For TaSi2 (P6_222), the question is at which thickness of a film with (0001) faces the mean nearest-neighbour distance reaches 2.5889 Å, within 0.0008 Å. Calculations with PBEsol in VASP answer it one run at a time. Only the following settings can be computed: 6.6, 8.7, 10.9 and 13.1 Å.

The first run, at 13.1 Å, gives 2.5736 Å. The first run already used a setting at one end of the available range, and its result came out too low. That leaves only settings on one side to try, so the next run uses 8.7 Å. It gives 2.5777 Å. The last step went the right way but not far enough, so the next run is at 6.6 Å, further on. It gives 2.5887 Å. The target of 2.5889 Å has now been reached closely enough, and the search finishes after three runs.